This search aims to find the strain along [100] under uniaxial stress at which HfSnO4 (Cmmm) attains a density of 8.20 g/cm³, to within 0.01 g/cm³, using PET-OMAD-S calculations in UPET 0.3.1. Runs were possible at -2.4, -1.2, 0, +1.2 and +2.4 % and at no other settings, which limits the question to these points.

We begin at 0 %, which yields 8.13 g/cm³. The value so far was too low. Because stretching a crystal usually lowers its density, the next run used -1.2 %, which gave 8.20 g/cm³. This lies within the tolerance, so the search ends here.